## Tuning the volume per atom of ZnHgS2 (P6_3mc) by strain along [11-20] under uniaxial stress

To find the strain along [11-20] under uniaxial stress giving ZnHgS2 (P6_3mc) a volume per atom of 22.196 Å³ (tolerance 0.010 Å³), a series of PBEsol calculations was run in the unnamed plane-wave code. Calculations are available only at the following settings: 0, +0.8, +1.6 and +2.4 %.

The first run, at 0 %, gives 22.113 Å³. So far the value is too low. It is known that stretching a crystal usually gives it more volume. The next setting is therefore +0.8 %, which gives 22.173 Å³. Direction correct, step insufficient. The next run at +1.6 % gives 22.229 Å³. No setting satisfies the tolerance. The neighbouring settings +0.8 % and +1.6 % bracket the target of 22.196 Å³, and of these +0.8 % comes closest, with 22.173 Å³. Interpolating linearly between them places 22.196 Å³ at about +1.13 %.